Calculations with PBEsol, performed in GPAW 26.7.0, were used to establish at which pressure the mean nearest-neighbour distance of YB6 (Pm-3m) came to 1.788 Å within a tolerance of 0.002 Å. The calculations were restricted to 0, 2.5, 5, 7.5 and 10 GPa, and no other settings were available.

Starting at 0 GPa, the calculation gave a value of 1.816 Å. The current value was too high, and because pressure usually brings the atoms closer together, the search turned to the side this implied. At 2.5 GPa the result was 1.807 Å. From a linear estimate based on the last two runs, the target was expected at about 7.8 GPa. The next run, at 7.5 GPa, gave 1.789 Å. As this was within the tolerance, the search stopped at that point.